Goal: find the strain along [001] under uniaxial stress at which the density of SrTiO3 (cubic perovskite) reaches 5.194 g/cm³, within 0.005 g/cm³. Calculations with PBEsol in VASP. We can compute at -3, -2, -1 and 0 %, and at no setting in between.

First run at 0 % gives 5.153 g/cm³. Current result: too low. Because stretching a crystal usually lowers its density, −2 % is the setting to try next. The run gives 5.208 g/cm³.

Between −2 % and 0 % the target is crossed, so −1 % is tried: 5.181 g/cm³. The target of 5.194 g/cm³ is bracketed by the neighbouring settings −2 % and −1 %, yet both results miss the tolerance. The nearer one is −1 %, giving 5.181 g/cm³. A straight line between them reaches 5.194 g/cm³ at about −1.5 %. No available setting meets the target.

Below is each run from this entry, listed in the order it was made.

\begin{tabular}{lr}
\hline
strain (\%) & density (g/cm³) \\
\hline
0 & 5.153 \\
-2 & 5.208 \\
-1 & 5.181 \\
\hline
\end{tabular}